**Finding a crystal with a given shear modulus among crystals that contain boron**

The question is which of 9 crystals that contain boron reaches a shear modulus of 230 GPa, to within 6 GPa. Each candidate is calculated separately with PET-OMAD-S, using UPET 0.3.1.

The table below lists the volume per atom for each candidate. These values come from earlier calculations.

| candidate | volume per atom (Å³) |
|---|---|
| SrHfB4C4 (P4/m) | 9.82 |
| Nb2VB6 (R-3m) | 8.69 |
| GaB2SbN2 (Cm) | 15.13 |
| AlInB2N4 (R3m) | 9.23 |
| Hf3BC2 (I4/mmm) | 12.73 |
| BPSe4 (I-4) | 22.16 |
| B4PN3 (Cm) | 7.27 |
| Ta3B2 (P4/mbm) | 12.39 |
| AlB4As5 (Imm2) | 15.21 |

Earlier results for crystals that contain boron show that those with a larger volume per atom mostly have a lower shear modulus. This rule guides the choice of the next candidate. The first calculation is for AlB4As5 and gives 82 GPa. To raise the result, we choose a smaller volume per atom. The candidate B4PN3 (7.27 Å³) gives 232 GPa. No further crystals need to be checked, because this result is within the tolerance. This crystal is the one that was looked for.